We want the biaxial strain in the (0001) plane at which the strain normal to the plane of TaMoSe3S (P3m1) comes to 0.32 %, give or take 0.07 %. Calculations with PBE+D3(BJ) in GPAW 26.7.0 should tell us. For this study, runs are limited to -2, -1, +1 and +2 %, with nothing in between.

We start at +1 % and get −0.30 %. So far the result is too low. We know that a crystal that is stretched in a plane usually gets thinner across it, so that points to −2 % as the next setting. It gives 0.69 %.

A straight line through the last two runs reaches the target at about −0.9 %. The nearest available setting is −1 %, which gives 0.31 %. That result is within the tolerance, which wraps up the search after three runs.